The task is to find the biaxial strain in the (0001) plane at which Sb2TeSe2 (R-3m) has a volume per atom of 27.56 Å³, within 0.04 Å³, using LDA in CP2K. Calculations are available only at the following settings: -1, 0, +1 and +2 %.

At 0 %, the first run yields 27.30 Å³.

The value so far is too low. Since stretching a crystal usually gives it more volume, the next run uses +1 %, which gives 27.56 Å³.

This is within the tolerance, which ends the search after two runs.